Candidates: 15 crystals that contain silver. Target: an elastic constant C11 of 274.6 GPa, within 8.0 GPa. Method PET-OMat-S, code UPET, one candidate per run.

Earlier calculations give the formation energy of each candidate:

```
candidate             formation energy (eV/atom)
TlFeAg2S4 (I-4)                          -0.1748
Mg3Ag2S4 (P-43m)                         -0.8770
K5AgS3 (P-62m)                           -0.8246
Ag3Au3Sb2 (P-6m2)                         0.0090
Co2AgIr (P3m1)                            0.2085
Al4Ni3Ag (P4/mmm)                        -0.5036
Ta2Ag (I4/mcm)                            0.4817
GaAg6Sn (P-6m2)                          -0.0099
GdAgPb (P6_3/mmc)                        -0.3951
InAgAu2Sb (P3m1)                         -0.0681
Ni2AgSi (Heusler)                        -0.0674
NiCu4AgSn2 (R3m)                          0.0394
Al2NiAg (R3m)                            -0.0823
CoCu5Ag2 (P3m1)                           0.1637
MgAgN (half-Heusler)                      0.2125
```

Among crystals that contain silver, a higher formation energy mostly goes with a higher elastic constant C11, according to earlier results. The search uses this. First calculated: Ag3Au3Sb2, at 84.3 GPa. Too low. The next choice is Ta2Ag, whose formation energy is higher at 0.4817 eV/atom. It yields 272.4 GPa. It matches the target of 274.6 GPa. Search complete after two runs.